### Density of SiGe2Pb (R3m) as a function of biaxial strain in the (11-20) plane

Calculations with PET-OMAD-S in UPET are used to find the biaxial strain in the (11-20) plane at which the density of SiGe2Pb (R3m) comes to 6.20 g/cm³, allowing a deviation of 0.01 g/cm³. Only the settings -3, -2, -1 and 0 % are accessible to calculation.

The first run, at 0 %, gives 6.06 g/cm³. The next run uses -1 % and gives 6.12 g/cm³. This setting was chosen because the value so far was too low, and stretching a crystal usually lowers its density. According to a straight line through the last two points, the target lies at about -2.3 %. Of the available settings, -2 % is nearest. It yields 6.20 g/cm³. This result agrees with the target of 6.20 g/cm³ within the tolerance, and the search ends after three runs.